The question is which strain along [0001] under uniaxial stress brings the uniaxial stress of HfB2 (P6/mmm) to 6.518 GPa, within 1.000 GPa. It is answered with PBE in Quantum ESPRESSO. Values are available at -3, -1.5, +1.5 and +3 %. Other settings have no entries.

The first run, at -1.5 %, gives -6.170 GPa. Because more stretching needs more tensile stress, a value that is too low calls for a move to +3 %. The run with +3 % gives 11.448 GPa. A straight line through the last two runs reaches the target at about +1.7 %. The nearest available setting is +1.5 %. It gives 5.852 GPa. Result: +1.5 %, with 5.852 GPa. This meets the target. The search used three runs.